This search covered 8 crystals of four elements and sought a minimum direct gap of 3.1 eV, within 0.1 eV. Each candidate was calculated individually with LAK using VASP 6.6.1. The crystal structures had been relaxed with PBE before these calculations. The following table contains the mean atomic mass of all candidates, which was known in advance.

| candidate | mean atomic mass (u) |
|---|---|
| Al4GaIn2Sb7 (Imm2) | 90.0 |
| Sr2HfPbO6 (C2/m) | 65.7 |
| YAlInN3 (Imm2) | 45.5 |
| Sc2GeTe2Se2 (Imm2) | 82.2 |
| Cd3Sn3Se5S (P3m1) | 93.4 |
| La2ScAl3O9 (Cmmm) | 36.5 |
| LuAlBi2O6 (P4/mmm) | 71.6 |
| Sc2AlBiO6 (R3) | 42.2 |

Candidates were chosen according to earlier findings for crystals of four elements, in which a higher mean atomic mass mostly accompanied a smaller minimum direct gap.

We began with Al4GaIn2Sb7, which gave 0.9 eV. The value lay below the target, and the search moved to a lower mean atomic mass. The candidate Sc2AlBiO6, with a mean atomic mass of 42.2 u, gave 3.1 eV. This crystal was therefore identified as the one sought, and the search ended after two runs.